Question: which biaxial strain in the (010) plane gives V2ZnO6 (C2/m) a density of 4.355 g/cm³, within 0.020 g/cm³? It is answered by runs with r2SCAN in VASP. The setting must be one of -3, -1.5, 0, +1.5 and +3 %, as no other runs are possible.

Starting at 0 %, the result is 4.431 g/cm³. The value so far is too high. Since stretching a crystal usually lowers its density, the next setting is +3 %, which gives 4.275 g/cm³. Next comes +1.5 %, the available setting nearest to +1.5 %, where a straight line through the last two runs reaches the target. It gives 4.349 g/cm³. The search therefore ends here, after three runs, with a result close enough to 4.355 g/cm³.